## Finding the thickness of a film with (111) faces that gives Ni3Ge (Cu3Au type) a chosen mean nearest-neighbour distance

The question is at which thickness of a film with (111) faces the mean nearest-neighbour distance of Ni3Ge (Cu3Au type) reaches 2.460 Å, within 0.001 Å. Calculations with PBEsol in VASP answer it. Runs are available only at the following settings: 4.1, 6.1, 8.1 and 10.2 Å.

The first run, at 8.1 Å, gives 2.463 Å.

The target is lower. With one run only, the way to go is unclear. The next run is at 6.1 Å. It gives 2.460 Å. The tolerance is met. The search is complete after two runs.